# Finding the biaxial strain in its plane at which Hf2GeSnO6 (single layer) reaches a target effective electron mass

The question here is at which biaxial strain in its plane the effective electron mass of Hf2GeSnO6 (single layer) reaches 1.07 mₑ, within 0.01 mₑ, and we answer it with r2SCAN calculations in VASP 6.6.1. What we have to work with is a fixed set of settings, namely 0, +0.5, +1 and +1.5 %.

Beginning at 0 %, the result is 1.23 mₑ. The first run lay at the limit of the available settings, and its value is too high. Of the settings left, +0.5 % is taken next. The result is 1.16 mₑ.

From the last two runs, a straight line suggests about +1.14 %. So +1 % is next, being the nearest we have, and it comes out at 1.11 mₑ. Following a straight line through the last two results lands us near +1.40 %. Running at the closest setting, +1.5 %, we get 1.07 mₑ. This lands close enough to 1.07 mₑ, so we are done after four runs.